# Finding the biaxial strain in the (0001) plane that gives Zn2TeS (R3m) a chosen in-plane stress

Calculations with Stillinger-Weber in LAMMPS are used to answer one question: at which biaxial strain in the (0001) plane does Zn2TeS (R3m) reach an in-plane stress of -1.547 GPa, within 0.300 GPa? Not every setting can be computed. The runs are limited to -1.6, -0.8, +0.8 and +1.6 %.

We start at +1.6 %. The result is 2.891 GPa.

Here the result is too high. Since more stretching needs more tensile stress, we can tell where to look rather than guess. The next run uses -0.8 %, and it yields -1.733 GPa.

That value is near enough to the target, so we stop after two runs.

An interpolation between the runs puts the exact value of -1.547 GPa at about -0.703 %.